## Selecting from crystals of space group Cmmm by maximum zone-centre phonon frequency without LO shift

Which of 16 crystals of space group Cmmm has a maximum zone-centre phonon frequency without LO shift of 923.75 cm⁻¹, within 30.00 cm⁻¹? The search answers this by calculating one candidate at a time with MACE-MPA-0 in MACE 0.3.16.

For every candidate, the mean atomic mass is already known. It is given in the table below.

```
candidate  mean atomic mass (u)
NaLiTa2O6                 48.78
NaLiNb2O6                 31.17
KScBr4                    67.28
Nb2O5                     37.97
HfNb3S4O4                 54.12
CoCu2Ag                   73.47
BaPt3O6                   81.86
HfSiSn2O8                 47.67
Si3CO8                    18.69
VBiSe4                    95.97
TiNbV2O8                  30.89
Fe4Co3Pt                  74.41
TaSO                      76.34
Co2NiRu                   69.41
BaCaAl8                   39.33
VGaO4                     30.78
```

The choice of candidates is guided by earlier results. For crystals of space group Cmmm, those with a higher mean atomic mass mostly have a lower maximum zone-centre phonon frequency without LO shift. The first run is for CoCu2Ag. It gives 231.39 cm⁻¹. This result is too low. A crystal with a lower mean atomic mass is therefore next. This is VGaO4, with a mean atomic mass of 30.78 u. It gives 735.91 cm⁻¹. The value is below the target. The next candidate should have a lower mean atomic mass. Si3CO8 has 18.69 u, and it gives 937.05 cm⁻¹. This is within the tolerance. This crystal is the one sought.